Finding the biaxial strain in the (001) plane at which AlInSbP (Pmm2) reaches a target volume per atom

To find the biaxial strain in the (001) plane that gives AlInSbP (Pmm2) a volume per atom of 28.114 Å³ (within 0.050 Å³), I ran a series of PBE calculations in GPAW. The set of settings is fixed at -2, -1, 0, +1 and +2 %, and runs outside that set are not possible.

At −2 % the result is 27.245 Å³. So far the result is too low, and because stretching a crystal usually gives it more volume, the search moves to 0 %. That run gives 27.810 Å³. From a straight line through the two most recent results, the target should be at about +1.1 %. The run at +1 %, as close as possible to that, gives 28.084 Å³. At +1 % the result, 28.084 Å³, is close enough to 28.114 Å³, so the search ends after three runs.